At which biaxial strain in the (100) plane would the minimum direct gap of SiO2 (I-4m2) come to 6.463 eV, within 0.007 eV? This was determined by WC calculations in SIESTA 5.4.2. These calculations started from structures that had already been relaxed with PBEsol. Only the settings -1.5, -0.75, 0, +0.75 and +1.5 % were available for the runs.

The search began at 0 %, which gave 6.509 eV. Being too high, the first result alone did not indicate which way to move. A second run at −0.75 % gave 6.537 eV.

The last two runs, joined by a straight line, pointed to about +1.23 %. At +1.5 %, the closest available setting, the result was 6.397 eV. From the last two runs, a linear estimate placed the target near +0.44 %. The nearest available setting, +0.75 %, gave 6.462 eV. This met the tolerance, and no further runs were needed. In total, four runs were made.